## Adjusting biaxial strain in the (0001) plane to reach a given band gap in Sn4Se3S5 (P3m1)

The biaxial strain in the (0001) plane that brings the band gap of Sn4Se3S5 (P3m1) to 0.432 eV ± 0.009 eV is sought, using PBE+D3(BJ) in CP2K. Permitted settings for the runs are 0, +0.8, +1.6 and +2.4 %. Intermediate values are not available.

The search begins at +1.6 %, with a result of 0.363 eV. The value is below target. To find the direction, the next run is at 0 %: 0.494 eV. The last two runs, joined by a straight line, meet the target at roughly +0.76 %. The next run is at +0.8 %: 0.431 eV. This is close enough to 0.432 eV. The search is complete.